The goal is to find, among 11 crystals that contain oxygen, a crystal whose band gap is 2.1 eV to within 0.1 eV. The band gap was computed with r2SCAN in VASP, candidate by candidate. Here are the candidates with their known mean atomic mass:

\begin{tabular}{lrr}
\hline
candidate & structure & mean atomic mass (u) \\
\hline
TiO2 & Pbca & 26.6 \\
MgO & I4/mmm & 20.2 \\
Sr2SeO & P4/mmm & 67.6 \\
TiO2 & I4/m & 26.6 \\
H4CO & P1 & 5.3 \\
GaH3O3 & R-3 & 17.2 \\
SnO2 & Pbcn & 50.2 \\
TiO & P-62m & 31.9 \\
CaO & zinc blende & 28.0 \\
MgO & P6\_3/mmc & 20.2 \\
SiO2 & P6\_422 & 20.0 \\
\hline
\end{tabular}

Earlier results for crystals that contain oxygen show that a higher mean atomic mass mostly goes with a smaller band gap, so that's a useful guide for picking the next candidate. The first candidate is MgO (P6_3/mmc), and its band gap comes out at 4.1 eV. Since the result is above the target, I picked a crystal with a higher mean atomic mass, TiO with 31.9 u, and got 0.0 eV. That's too low, so next is a crystal with a lower mean atomic mass: TiO2 (I4/m), at 26.6 u. It gives 2.0 eV. This crystal fits 2.1 eV, which means the search is over after three runs.